To find the biaxial strain in the (0001) plane at which Ga7As3P4 (R3) attains a density of 4.735 g/cm³, within 0.005 g/cm³, we performed a series of PBEsol calculations with VASP. Since runs are possible only at -0.5, 0, +0.5 and +1 %, the answer is restricted to these values.

The first calculation, at 0 %, gives 4.697 g/cm³. It is known that stretching a crystal usually lowers its density. As the current result was too low, this pointed to −0.5 % as the next setting, and the run there gave 4.733 g/cm³. The result is thus within the tolerance, and the search concluded after two runs in total.